For SnO2 (rutile), I searched for the biaxial strain in the (001) plane that gives a density of 6.61 g/cm³ within 0.01 g/cm³, using calculations with PBE in VASP 6.6.1. I could only run the calculations at 0, +0.5, +1 and +1.5 %.

For a starting point I chose +1.5 %. This gave 6.48 g/cm³. The value so far was too low. Since stretching a crystal usually lowers its density, I moved to +1 %, which gave 6.52 g/cm³.

Using the last two runs for a linear estimate, I expected the target at roughly -0.13 %. At 0 %, the closest setting I had, the result was 6.61 g/cm³. Because this result is within the tolerance of the target, I did not need any further runs.